The task is to find, among 8 crystals of space group P4/mmm that contain rhodium, one with a Grüneisen parameter of 1.968, within 0.010. Candidates are calculated one by one with PBEsol in Quantum ESPRESSO. The table lists the bulk modulus of each candidate. The values come from earlier calculations.

| candidate | bulk modulus (GPa) |
|---|---|
| Al2NiRh | 191 |
| Al2CuRh | 167 |
| VRh | 259 |
| NbRh | 245 |
| Al2RhIr | 229 |
| ScAlRh2 | 180 |
| AlCuRh2 | 219 |
| ZnAlRh2 | 209 |

The choice rests on earlier results for crystals of space group P4/mmm that contain rhodium. In these, the bulk modulus and the Grüneisen parameter mostly rise together.

Start with ScAlRh2. Result: 1.837.

Since the result is too low, the next candidate has a higher bulk modulus. This is ZnAlRh2, with 209 GPa. Its result: 1.967.

That is close enough to 1.968. This crystal is the answer.